Among 12 crystals of the Cu3Au type, a longitudinal speed of sound of 3.89 km/s, within 0.08 km/s, is sought. Each candidate is calculated in turn with r2SCAN in the unnamed code. Earlier calculations provide the volume per atom listed below for each candidate.

| candidate | volume per atom (Å³) |
|---|---|
| NiW3 | 14.6 |
| InPt3 | 16.2 |
| Zn3Mo | 14.0 |
| LuGa3 | 18.1 |
| ThY3 | 32.7 |
| AlCu3 | 12.1 |
| Ag3Au | 17.3 |
| Ni3Pd | 11.7 |
| AlPt3 | 14.7 |
| VPt3 | 14.8 |
| GaPt3 | 14.9 |
| ThSn3 | 26.7 |

The choice is guided by earlier results for crystals of the Cu3Au type: a larger volume per atom usually comes with a lower longitudinal speed of sound.

1. GaPt3 is calculated first and gives 4.43 km/s.
2. Too high. Next is a crystal with a larger volume per atom: LuGa3, at 18.1 Å³. It gives 3.93 km/s.

The result is within the tolerance. This crystal is the one sought, found after two runs.